In this part I wanted to find out at which strain along [11-20] under uniaxial stress the transverse strain of TiSi5C6 (P3m1) reaches -0.097 %, within 0.020 %. To answer this I ran calculations with PBEsol in GPAW 26.7.0. Runs were possible only at -1, -0.5, +0.5 and +1 %, so I had to choose from these values.

My first run, at +1 %, gave -0.185 %. Because a crystal that is stretched in one direction usually shrinks across it, and my value was too low, I tried -0.5 % next and obtained 0.092 %. Using the last two runs for a linear estimate, I expected the target at roughly +0.52 %. At +0.5 %, the closest setting I had, the result was -0.091 %. The result is within the tolerance, which ended the search after three runs.